**Finding the biaxial strain in the (110) plane at which Si (diamond) reaches a target mean nearest-neighbour distance**

The mean nearest-neighbour distance of Si (diamond) is to be brought to 2.3732 Å, within 0.0010 Å, by choosing the biaxial strain in the (110) plane. The calculations use SIESTA 5.4.2 with PBEsol. Calculations can be done at 0, +0.75, +1.5 and +2.25 % and at no other setting.

The search begins at 0 %, with a result of 2.3662 Å. It is known that stretching a crystal usually moves its atoms apart. With the current value too low, the search continues at +1.5 %, which yields 2.3758 Å. A linear estimate from the last two runs puts the target at about +1.09 %. The nearest available setting, +0.75 %, gives 2.3710 Å. Both +0.75 % and +1.5 % miss 2.3732 Å, although the target lies between their results and no setting exists between them. The best available choice is +0.75 %, which gives 2.3710 Å. A linear estimate puts the crossing near +1.09 %.